Goal: find, among 9 crystals of space group R3m that contain phosphorus, a crystal whose elastic constant C12 is 32.1 GPa within 0.8 GPa. Calculations use PET-OMat-S in UPET, one candidate at a time.

Earlier calculations already give the volume per atom of every candidate, listed below.

```
candidate   volume per atom (Å³)
Al2Ga3As4P                23.115
B7Sb2As2P3                14.246
AlGa4As2P3                21.963
In5As3P2                  28.348
Al3In2P5                  22.953
Ga3B2P5                   16.996
InBAsP                    19.898
In5Sb4P                   34.469
In4As3P                   28.839
```

For crystals of space group R3m that contain phosphorus, past results show a larger volume per atom usually together with a lower elastic constant C12. Candidates are picked accordingly. A first calculation on AlGa4As2P3 returns 41.2 GPa. The result lies above the target, so the search moves to a larger volume per atom. In5As3P2, at 28.348 Å³, gives 32.6 GPa. Found it. This crystal meets the tolerance after two runs.